The search seeks, among 16 crystals of space group P2_1/c, one with a formation energy of -1.275 eV/atom to within 0.100 eV/atom, calculating each candidate in turn with PBE in CP2K. The volume per atom of each candidate, known from earlier calculations, is listed below.

```
candidate	volume per atom (Å³)
SnPS3	24.12
GeSnN2	17.70
SnSiO4	10.19
SnPO3	21.07
CaLa2ZrO6	14.95
SnPSe3	27.37
IrP2	15.47
Ca2ScVO6	11.87
SnPTe3	32.80
SrSiN2	14.24
RuSb4	26.21
TaNO	10.70
TiIrO4	9.88
ZrO2	12.01
WS3	27.93
Ca2TaBiO6	14.43
```

The choice is guided by earlier results for crystals of space group P2_1/c, in which the formation energy is mostly higher where the volume per atom is larger. Calculation begins with TaNO, whose formation energy is -2.021 eV/atom. To raise the result, IrP2, with a larger volume per atom of 15.47 Å³, is calculated next: -0.742 eV/atom. The last two results, joined by a straight line, point to a volume per atom near 13.48 Å³. Among those left, SrSiN2 at 14.24 Å³ is closest, and it gives -1.213 eV/atom. This crystal meets the criterion, and the search concludes after three runs.